The task is to find which of 11 crystals of four elements has a band gap of 2.087 eV, within 0.200 eV. The band gap is calculated for one candidate at a time, with HSE06@PBE in GPAW. Before these calculations, the structures were relaxed with LDA, which is not the method used for the values themselves. What we know beforehand is the mean atomic mass of every candidate, listed here:

```
candidate   structure  mean atomic mass (u)
NaNbAg2S4       I-42m                    57
Sr2MgWO6         I4/m                    48
Sr2ZnMoO6       Fm-3m                    43
Al2In2As3P         Cm                    67
HfGe2SnO8         P-1                    48
ZrHfSi2O8       I-4m2                    38
NbInPb2O6      P4/mmm                    72
TaAlPb2O6      P4/mmm                    72
MgSn2I3Br3       P31m                    98
Y2ZrSiO7           Cm                    37
Ca2TaAlO6      P4/mmm                    38
```

Earlier results for crystals of four elements show that those with a higher mean atomic mass mostly have a smaller band gap, and we use this to guide the choice of the next candidate. The search starts with Y2ZrSiO7, for which the result is 6.435 eV. The value is too high. A higher mean atomic mass should help, so we take NbInPb2O6, whose mean atomic mass is 72 u, and obtain 2.735 eV. That is too high, so the next candidate should have a higher mean atomic mass: MgSn2I3Br3, with 98 u, which gives 2.218 eV. We have therefore found the crystal in question and can stop here.